The aim is to find the strain along [1-100] under uniaxial stress at which the transverse strain of RbVBr3 (P6_3/mmc) reaches 0.178 %, within 0.030 %. This is determined by a series of MACE-MPA-0 calculations in MACE 0.3.16. Within this study, a crystal can be evaluated at -1.5, -0.75, +0.75 and +1.5 % only.

At +0.75 %, the initial calculation yields -0.158 %. The result up to this point is too low. Given that a crystal that is stretched in one direction usually shrinks across it, the setting -1.5 % is examined next. It gives 0.365 %. A linear estimate from the last two runs places the target near -0.70 %. The closest setting available is -0.75 %, which yields 0.176 %. This value satisfies the tolerance, and the search therefore ends.